The search covers 13 crystals that contain iridium, looking for a net spin moment per atom of 0.782 μB within 0.040 μB, and each candidate is calculated individually with PBEsol in GPAW.

The table below lists the density of states near the Fermi level for each candidate, taken from earlier calculations.

| candidate | structure | DOS within 0.2 eV of the Fermi level (states/eV per atom) |
|---|---|---|
| CoCuRhIr | P3m1 | 1.004 |
| Co3IrSi3Ge | Pm | 0.451 |
| MnGa2Ir | P4/mmm | 0.370 |
| Co6Ir | R-3 | 1.473 |
| CoNi2Ir3Si3 | I-4m2 | 1.067 |
| Co3Ir3W2 | Amm2 | 0.692 |
| CoIr | P3m1 | 1.067 |
| Fe2Ni4PtIr | Pmm2 | 0.992 |
| Co7Ir3 | P3m1 | 1.033 |
| MnAl5Co2PtIr | Pm | 0.428 |
| Co2PtIr | I-4m2 | 1.482 |
| FeIr2Sn3 | Cmmm | 0.853 |
| Mn3Ir3Sn2 | P4mm | 0.876 |

In earlier results for crystals that contain iridium, those with a higher density of states near the Fermi level have mostly had a larger net spin moment per atom as well, and this guides the choice here.

First up is FeIr2Sn3, with a result of 0.290 μB.

That is too low, so the next candidate should have a density of states near the Fermi level that is higher: CoNi2Ir3Si3, with 1.067 states/eV per atom. It gives 0.151 μB.

The result for CoNi2Ir3Si3 moved away from the target, against the rule of thumb, so the density of states near the Fermi level is evidently not all that matters. The search continues regardless. Being too low, this calls for a candidate with a density of states near the Fermi level that is higher. Co2PtIr, at 1.482 states/eV per atom, gives 0.776 μB.

This crystal fits the requirement, so no further candidates need to be checked.